For AlCuO2 (P6_3/mmc), I searched for the share of Al replaced by Ga that gives a lattice parameter b of 5.151 Å within 0.010 Å, using calculations with r2SCAN in VASP 6.6.1. The settings available to me were 0, 25, 50, 75 and 100 %, and no others.

I began with a run at 0 %, which gave 4.924 Å.

The starting setting was already at the limit of the range, and the value was too low, so only one direction was left to search. The run with 25 % gave 4.986 Å.

From a linear estimate based on the last two runs, the target should be at about 92 %. I ran the closest available setting, 100 %, and got 5.150 Å.

Since this lies within the tolerance, I took it as the final result and stopped.